Search for a given band gap among crystals that contain strontium

The search looked for a band gap of 3.7 eV, within 0.1 eV, among 8 crystals that contain strontium. Each candidate was calculated in turn in VASP 6.6.1 at the MGGAC level. The calculations used structures previously relaxed with HSE06. Below, the already known mean atomic mass is listed for every candidate.

```
candidate	mean atomic mass (u)
SrCaO2 (P-3m1)	40
BaSrO2 (P-3m1)	64
SrGe2PbO6 (R-3m)	54
SrGeO3 (cubic perovskite)	42
SrPbO2 (P-3m1)	82
SrN6 (Fddd)	25
Sr2ScRuO6 (C2/m)	42
SrGe2PbO6 (Fm-3m)	54
```

The choice of candidates followed earlier results for crystals that contain strontium, in which a higher mean atomic mass mostly came with a smaller band gap.

The first candidate was BaSrO2, whose band gap came out as 3.2 eV.

To raise the value, SrGe2PbO6 (Fm-3m) was calculated next, its mean atomic mass being 54 u and thus lower. The result was 0.6 eV.

Against expectation, SrGe2PbO6 (Fm-3m) moved the result away from the target, showing that the mean atomic mass did not settle the matter. A candidate with a lower mean atomic mass was needed because the result was too low. SrN6, with 25 u, gave 4.5 eV.

To bring the value down, SrCaO2 was calculated next, its mean atomic mass being 40 u and thus higher. The result was 3.7 eV.

With this result the crystal sought was found, and no further candidates were calculated.